For YCrO3 (Pnma), which biaxial strain in the (100) plane gives a volume per atom of 11.42 Å³? A result within 0.03 Å³ counts. We find out with PBE in VASP. Pick from -2, -1, 0, +1 and +2 %. Those are the only settings we can run.

The first run, at −1 %, gives 11.04 Å³.
With the value too low, we look to what we know: stretching a crystal usually gives it more volume. This points to +1 %, which gives 11.28 Å³.
Using a straight line through the last two runs, we expect the target near +2.2 %. The closest setting is +2 %, and it gives 11.41 Å³.
Good, that is within the tolerance. No more runs are needed.